# Finding the biaxial strain in the (001) plane that gives KLaSn2O6 (P4/mmm) a target density

This search looks for the biaxial strain in the (001) plane that brings the density of KLaSn2O6 (P4/mmm) to 5.989 g/cm³, to within 0.006 g/cm³, using PBE calculations in VASP 6.6.1. The set of permitted settings is limited to 0, +0.5, +1 and +1.5 %.

Starting at 0 %, the run returns 6.118 g/cm³. The current value is too high. Since stretching a crystal usually lowers its density, the next run uses +1 %, which gives 6.033 g/cm³. Drawing a straight line through the last two results puts the target near +1.52 %. The next run uses +1.5 % and gives 5.990 g/cm³. The target of 5.989 g/cm³ is met within the tolerance after three runs.